We look for a crystal with a density of 7.202 g/cm³, allowing 0.200 g/cm³. There are 14 candidates, all crystals that contain iron. The calculations use PBE in VASP, one candidate at a time.

For every candidate, the mean atomic mass is already available:

```
candidate            mean atomic mass (u)
FeCu2H6 (Fm-3m)                     21.00
FeW3B8 (P3m1)                       57.82
FeTe2 (Pa-3)                       103.68
AlFePN (P3m1)                       31.95
Al2Fe6Si3Sn (P3m1)                  49.33
Fe3Ni2 (Immm)                       56.98
Zn2CrFe (P4/mmm)                    59.65
MnFeCuO4 (Imma)                     34.05
MnFePd (Cm)                         72.40
HfFe (WC type)                     117.17
Fe7Co (C2/m)                        56.23
FeO (C2/m)                          35.92
LuFe2 (cubic Laves)                 95.55
Fe2Ni2PdPt3 (Pmm2)                 115.09
```

For crystals that contain iron, those with a higher mean atomic mass mostly have a higher density. This guides the choice.

First candidate: MnFePd. Result: 9.135 g/cm³. Too high. Next is Al2Fe6Si3Sn, whose mean atomic mass is lower (49.33 u). The result is 5.788 g/cm³. A linear estimate from the last two results gives a mean atomic mass of about 59.08 u. The closest remaining candidate is Zn2CrFe (59.65 u). Its result is 7.285 g/cm³. This crystal matches the target. The search ends.